At what share of Ge replaced by Hf does the band gap of GeSnN2 (Ima2) reach 1.42 eV, to within 0.05 eV? We answer this with mBJ calculations in VASP. Structural relaxation was carried out earlier with LDA and not repeated for these calculations. Calculations are available only at 0, 25, 50, 75 and 100 %, so the answer has to be one of these settings.

We begin at 0 % and obtain 0.98 eV. Starting from the end of the range gave a value that was too low. That leaves settings on one side only. With 25 % the result is 1.25 eV. The linear estimate from the last two runs is about 41 %. The nearest setting we can use is 50 %, giving 1.52 eV. The results for the adjacent settings 25 % and 50 % straddle 1.42 eV, and neither is close enough. Of the two, 50 % is nearer, giving 1.52 eV. Drawing a straight line between the two results, one would expect to reach the target at about 41 %.